This memo tracks a search: for GeN2 (Pa-3), what biaxial strain in the (001) plane brings the minimum direct gap to 2.90 eV within 0.01 eV? Each run uses r2SCAN-L in VASP 6.6.1. The choice is restricted to the settings we can actually run, which are 0, +0.5, +1 and +1.5 %.

We start at 0 % and get 3.00 eV.

Too high at the very first setting, which was already at the edge of the range. So the search can only continue on one side, and +1 % is the next stop. It returns 2.81 eV.

The straight line through the two most recent runs hits the target around +0.53 %. At +0.5 %, the nearest available setting, we get 2.90 eV.

That result is within the tolerance, which wraps up the search after three runs.